# Finding the strain along [110] under uniaxial stress that gives LaH3 (Fm-3m) a chosen uniaxial stress

We look for the strain along [110] under uniaxial stress that gives LaH3 (Fm-3m) a uniaxial stress of −0.56 GPa, within 0.10 GPa, using MACE-MPA-0 calculations in MACE. The available runs cover -1, -0.5, +0.5 and +1 % and nothing in between.

Starting from −1 %, the calculation gives −1.17 GPa. So far the result is too low, and more stretching needs more tensile stress. That points the search toward −0.5 %, where the value becomes −0.58 GPa. With the target reached within the tolerance, no further runs are needed. In total the search took two runs.